Using PBEsol in the unnamed code, candidates from 12 films that contain tungsten are calculated one after another until one has a surface energy of 1.625 J/m², within 0.100 J/m².

The table lists the mean nearest-neighbour distance of every candidate, taken from earlier calculations.

```
candidate        crystal structure    film  mean nearest-neighbour distance (Å)
V3Al2WC2(11-20)               P3m1   7.3 Å                                2.135
CuWO4(010)                    P2/c   5.5 Å                                1.858
Ir3W(10-11)               P6_3/mmc   6.4 Å                                2.608
WMoN2(10-10)                 P-3m1   7.3 Å                                2.093
TaW(100)                      Cmmm   4.8 Å                                2.647
WPbS4(001)                  I4_1/a   7.8 Å                                2.301
WP2(110)                      C2/m   8.7 Å                                2.365
WMoC(11-20)                   P3m1   4.5 Å                                2.049
Co2W2SeC(100)               Pmn2_1   5.7 Å                                2.037
NbW8(100)                   I4/mmm   9.5 Å                                2.642
WTeO6(10-10)                   R-3   7.3 Å                                1.812
WMoSi4(100)                   C2/m  15.6 Å                                2.558
```

The choice is guided by earlier results for films that contain tungsten: where the mean nearest-neighbour distance is larger, the surface energy is mostly higher as well.

First: WMoC(11-20), with a surface energy of 3.510 J/m². Too high. Next comes CuWO4(010), with a smaller mean nearest-neighbour distance of 1.858 Å, giving 0.321 J/m². Too low. Next comes Co2W2SeC(100), with a larger mean nearest-neighbour distance of 2.037 Å, giving 1.706 J/m². This is the crystal the search was for, and no further candidate is checked.